Among 14 crystals of two elements, which has an effective electron mass of 0.153 mₑ, within 0.020 mₑ? To find out, we calculated the effective electron mass of one candidate at a time with PW91 in FLEUR. All structures were taken from an earlier relaxation with PBEsol.

The following table lists the minimum direct gap of each candidate, taken from earlier calculations.

| candidate | minimum direct gap (eV) |
|---|---|
| CdTe (zinc blende) | 0.70 |
| SiC (zinc blende) | 4.58 |
| RbCl (rock salt) | 5.08 |
| AlN (wurtzite) | 4.21 |
| AlF3 (ReO3 type) | 8.58 |
| LiCl (rock salt) | 6.55 |
| TiC (zinc blende) | 0.42 |
| CdSe (zinc blende) | 0.56 |
| NaCl (rock salt) | 5.18 |
| AlP (zinc blende) | 3.25 |
| CsF (rock salt) | 5.79 |
| GaP (wurtzite) | 1.37 |
| BeSe (zinc blende) | 4.40 |
| In2O3 (R-3c) | 1.28 |

Among crystals of two elements, a larger minimum direct gap mostly goes with a larger effective electron mass, according to earlier results. This guides which candidate to try next. The search begins with AlF3. Its effective electron mass is 0.556 mₑ. This is above the target, so we turned to AlP, whose minimum direct gap of 3.25 eV is smaller. Its result is 0.326 mₑ. This is too high, so the next candidate should have a smaller minimum direct gap. We chose CdSe, with a minimum direct gap of 0.56 eV, which gives 0.056 mₑ. Fitting a straight line to the last two results gives a minimum direct gap of about 1.53 eV for the target. The next candidate is GaP (1.37 eV), the nearest one remaining, which gives 0.182 mₑ. A linear estimate from the last two results places the target near a minimum direct gap of 1.18 eV. The closest remaining candidate is In2O3, at 1.28 eV, which gives 0.160 mₑ. That matches the target of 0.153 mₑ, so this is the crystal sought, found after five runs.